Search for LiBC (P6_3/mmc): at what pressure is the maximum zone-centre phonon frequency without LO shift equal to 1241.74 cm⁻¹, within 3.00 cm⁻¹? Each run is a PBEsol calculation in VASP. Runs are available only at 0, 3, 6 and 12 GPa.

First run: 0 GPa, giving 1181.29 cm⁻¹. The first run sat at an extreme setting and came out too low. That leaves settings on one side only. 3 GPa is next. It gives 1198.27 cm⁻¹. A straight line through the two latest runs meets the target at about 10.7 GPa. At 12 GPa, the nearest setting, the run gives 1243.13 cm⁻¹. This meets the target of 1241.74 cm⁻¹. No further runs.

The table below gives every run described above, in order.

| pressure (GPa) | max. phonon at Γ, no LO shift (cm⁻¹) |
|---|---|
| 0 | 1181.29 |
| 3 | 1198.27 |
| 12 | 1243.13 |